The target for WSi2 (I4/mmm) is a density of 10.78 g/cm³, within 0.06 g/cm³. The setting to find is the pressure, and PBEsol calculations in the unnamed plane-wave code are used for it. Calculations can be done at -2, -1, 0, 0.9, 2.1, 4.5, 9, 15, 22.5 and 30 GPa and at no other setting.

The first run, at 0 GPa, gives 9.94 g/cm³. So far the result is too low. We know that pressure raises the density. That points to 15 GPa, which gives 10.53 g/cm³.

A linear estimate from the last two points puts the target near 21.36 GPa. We run the closest available setting, 22.5 GPa, and get 10.79 g/cm³. Close enough to the target of 10.78 g/cm³. The search ends after three runs.